Using G0W0@PBE in ABINIT, I searched for the pressure at which RbBr (rock salt) has a minimum direct gap of 7.11 eV, within 0.02 eV. All calculations start from structures already relaxed with r2SCAN. The available runs are at 0, 1, 2, 3 and 4 GPa, and computing at any other setting was not possible.

A first run at 0 GPa yields 6.74 eV. With the first run at the end of the range already too low, the search could only move one way. Running 1 GPa gave 6.84 eV. Based on a straight line through the previous two runs, about 3.7 GPa should do it. Running at 4 GPa, the nearest option, gives 7.10 eV. That is within tolerance of the target, so the search stops here.